## Matching a target volume per atom within crystals that contain oxygen

The task is to find, among 8 crystals that contain oxygen, one with a volume per atom of 10.652 Å³ ± 0.400 Å³. The candidates are calculated one after another with PBE in VASP 6.6.1. Known mean atomic masses of the candidates:

| candidate | structure | mean atomic mass (u) |
|---|---|---|
| MnCo6O8 | Fm-3m | 35.77 |
| ZrHf2SnO8 | Cmmm | 57.91 |
| CaRu2SnO6 | R32 | 45.69 |
| KAgO | I4/mmm | 54.32 |
| SrPbO3 | cubic perovskite | 68.56 |
| SrMnSO | Pmmm | 47.65 |
| MgCd2Sn3O6 | P3m1 | 58.44 |
| BaSrVSbO6 | Pm | 49.36 |

Among crystals that contain oxygen, earlier results show a common trend: the higher the mean atomic mass, the larger the volume per atom, in most cases. This trend directs the search. For BaSrVSbO6, chosen first, the result is 17.537 Å³. The last value is too high. Choosing a lower mean atomic mass leads to MnCo6O8, with a mean atomic mass of 35.77 u, which gives 10.028 Å³. A candidate with a higher mean atomic mass should bring the value up. The next one is CaRu2SnO6, whose mean atomic mass is 45.69 u, and it gives 11.825 Å³. After three runs, the search stops. The guiding rule, applied to the results so far, calls for a mean atomic mass between 35.77 u and 45.69 u, and no candidate that remains untried has a mean atomic mass in that interval. The nearest value was found for MnCo6O8: 10.028 Å³.